For MnZnO2 (Pmc2_1), we vary the biaxial strain in the (001) plane until the mean nearest-neighbour distance matches 2.0123 Å within 0.0007 Å. All runs use PBE in VASP. The available settings are limited to -3, -2, -1 and 0 %.

Our starting point is 0 %, with a result of 2.0210 Å. So far the result is too high. From physics, stretching a crystal usually moves its atoms apart. This points to -1 %, and the run gives 2.0160 Å.

A straight line through the last two runs reaches the target at about -1.7 %. The nearest available setting is -2 %, which gives 2.0120 Å. The search therefore ends after three runs, since the result falls within the tolerance.

The table below lists all runs described above in the order in which we performed them.

```
strain (%)	mean nearest-neighbour distance (Å)
0	2.0210
-1	2.0160
-2	2.0120
```